We want to find the biaxial strain in the (0001) plane that brings the volume per atom of LaYH6O6 (P-6) to 9.015 Å³, within 0.030 Å³. The volume per atom is calculated with PBEsol, using Quantum ESPRESSO. Only the settings -2.4, -1.2, 0, +1.2 and +2.4 % can be used for the calculations.

The first run, at 0 %, gives 9.158 Å³. The value so far is too high. Since stretching a crystal usually gives it more volume, the next run moves to -1.2 %, which gives 9.018 Å³. That result is close enough to 9.015 Å³, and the search stops.